This section determines the share of Ru replaced by Pt for which Ru (hcp) attains a mean nearest-neighbour distance of 2.714 Å, to within 0.004 Å, using PBEsol calculations in VASP 6.6.1. Runs can be carried out only at 0, 25, 50, 75 and 100 %, so the answer has to be found among these settings.

At 0 %, the first run gives a value of 2.630 Å. The search began at one of the two extreme settings, and the value obtained there was too low. This leaves only the settings on a single side as options, and 50 % was run next. It gave 2.667 Å. The direction of the last step was right, but its size was not sufficient. At 75 %, further along, the calculation gives 2.716 Å. This is within the tolerance, and the search ends here after three runs.